Question: which of 12 crystals that contain gallium has a band gap of 2.6 eV, within 0.1 eV? The band gap is calculated with RPBE in GPAW, one candidate at a time. Geometries were not relaxed here. They were taken from a relaxation with PBE. Candidates and their known mean atomic mass:

```
candidate  structure  mean atomic mass (u)
Ga4SbAs3       P-43m                    78
AlGa3O6           Cm                    33
GaAlAs2          R3m                    62
GaAlN2           R3m                    31
AlGaInN3        P3m1                    42
Ga3InN4           Pm                    48
Ga2SbP           R3m                    73
GaInP2         P-4m2                    62
ZnGa2O4       spinel                    38
Ta3Ga2        P4/mbm                   136
Ga2O3           C2/m                    37
Ga3As2N           Cm                    62
```

For crystals that contain gallium, earlier results indicate that the band gap is mostly smaller where the mean atomic mass is higher. The search uses this to decide which candidate to try.

1. Run 1 is Ta3Ga2. Its band gap comes out as 0.0 eV.
2. Below the target. A lower mean atomic mass is needed, so GaAlAs2 comes next, with 62 u. Its result is 0.8 eV.
3. The result is below the target. GaAlN2 has a lower mean atomic mass (31 u) and is tried next. It gives 2.6 eV.

This crystal meets the target. Done.